# The band gap of K2TiHgTe4 (I-42m) as a function of biaxial strain in the (001) plane

For K2TiHgTe4 (I-42m), the band gap depends on the biaxial strain in the (001) plane. We look for the setting that gives 1.070 eV, within 0.010 eV, using PBE in VASP 6.6.1. The available settings are limited to -4.5, -3, -1.5 and 0 %. Other settings cannot be computed.

A first calculation at 0 % gives 1.094 eV.

The first setting tried was the outermost one available. The value it produced was too high. Only one direction is left open. The next run uses -3 % and returns 0.952 eV.

With the target between the results at -3 % and 0 %, the obvious next step is -1.5 %. It yields 1.027 eV.

The settings -1.5 % and 0 % are neighbours, and the target of 1.070 eV lies between their results. Neither result is within the tolerance, though. The closest is 0 %, with 1.094 eV. A straight line between the two results reaches the target at about -0.5 %.